The task is to find the pressure at which the Debye temperature of MgO (rock salt) reaches 983 K, within 3 K. PBEsol calculations in Quantum ESPRESSO 7.5 provide the answer. The available runs cover 0, 3, 6 and 9 GPa and no settings in between.

Starting at 0 GPa, the result is 921 K. Because the first run sits at an end of the range and falls short, the search continues on the one remaining side. Setting 6 GPa follows and yields 965 K. From the last two runs, a linear estimate gives about 8.5 GPa. The closest setting is 9 GPa, and it gives 984 K. This lies within the tolerance around the target of 983 K, so the search stops after three runs.